The density of BiAsPI (P3m1) depends on the pressure, and PBEsol runs in VASP 6.6.1 are used to find where it reaches 7.10 g/cm³, within 0.01 g/cm³. The workflow accepts 0, 0.5, 1 and 2 GPa as settings and no others.

Starting at 1 GPa, the run returns 7.17 g/cm³. The current value is too high. Since pressure raises the density, the next run uses 0.5 GPa, which gives 7.09 g/cm³. That lies within the tolerance, which ends the search.